Calculations with PBE in VASP are used to find out which biaxial strain in the (001) plane brings the strain normal to the plane of NiPt3Si3Ge (Pm) to 1.90 %, to within 0.20 %. It should be kept in mind that runs are possible only at -1.6, -0.8, +0.8 and +1.6 %.

At +1.6 %, the first calculation gives -1.65 %. The current result is too low. From physics it is known that a crystal that is stretched in a plane usually gets thinner across it. Following this, the next run used +0.8 % and gave -0.84 %.

The last two results suggest, using a straight line, that the target lies at about -1.91 %. The run at -1.6 %, the nearest available setting, gives 1.85 %. Since this lies within the tolerance, no further runs are needed.